Candidates: 11 crystals of four elements. Wanted: an effective hole mass of 0.870 mₑ, tolerance 0.040 mₑ. The effective hole mass is computed candidate by candidate with PBE+D3(BJ) in GPAW 26.7.0.

Known minimum direct gaps from earlier calculations, listed by candidate:

```
candidate	structure	minimum direct gap (eV)
Ga6TeSe3S2	Cm	0.9
Ga7InSe4S4	Cm	1.0
ZrTiN2Cl2	P2/m	1.6
ZrSn3SeS7	P3m1	1.1
CdPbTeSe	Pmm2	1.3
W3MoTe4Se4	Pmm2	0.9
GeSnSeS3	P3m1	0.8
WMoTe2S2	P3m1	1.3
V2MoSiO10	P-4	1.7
AlIn2As2P	Cm	0.7
Hf2PtSnS8	P2/m	0.7
```

Guide for this search: among crystals of four elements, those with a larger minimum direct gap mostly have a larger effective hole mass. This comes from earlier results.

GeSnSeS3 is calculated first. It gives 0.633 mₑ. The result is below the target. Ga6TeSe3S2 has a larger minimum direct gap (0.9 eV) and is tried next. It gives 0.267 mₑ. Ga6TeSe3S2 went the wrong way. So the minimum direct gap alone does not decide the result. The search continues. Because the value is below the target, we look for a larger minimum direct gap and take ZrSn3SeS7 (1.1 eV). Its result is 0.307 mₑ. The value is too low, so the search moves to a larger minimum direct gap. CdPbTeSe has 1.3 eV, and its result is 0.538 mₑ. Linear estimate from the last two results: minimum direct gap of about 1.6 eV. Nearest remaining candidate: ZrTiN2Cl2, 1.6 eV. Result: 0.852 mₑ. This is the crystal the search was for. The search ends.